### Finding the pressure at which CoPd (R-3m) reaches a target change in volume per atom

The question here is at which pressure the change in volume per atom of CoPd (R-3m) reaches -2.53 %, within 0.10 %. Calculations with PBEsol in VASP are used to answer it. Within this work, runs are possible at 1.5, 3, 4.5 and 6 GPa and at no other settings.

At 3 GPa, the first run yields -1.35 %. Since the value is too high and one run alone cannot show the direction, a second run follows at 4.5 GPa, giving -1.98 %.

A straight line through the last two runs reaches the target at about 5.8 GPa. The nearest available setting is 6 GPa, and it gives -2.59 %. This is within the tolerance, so the search ends here.